Adjusting biaxial strain in its plane to reach a set work function in GePbSe2S2 (single layer)

This search looked for the biaxial strain in its plane that brought the work function of GePbSe2S2 (single layer) to 5.93 eV, with a tolerance of 0.01 eV, using PBE in VASP. The set of settings at which runs could be made was restricted to 0, +0.8, +1.6 and +2.4 %.

At 0 %, the first run gave 5.87 eV. A value that was too low came from the first run, which had used the setting at the end of the range. The search therefore continued with +0.8 % on the only side left, and this run gave 5.93 eV. With the result within the tolerance around the target of 5.93 eV, the search was complete after two runs.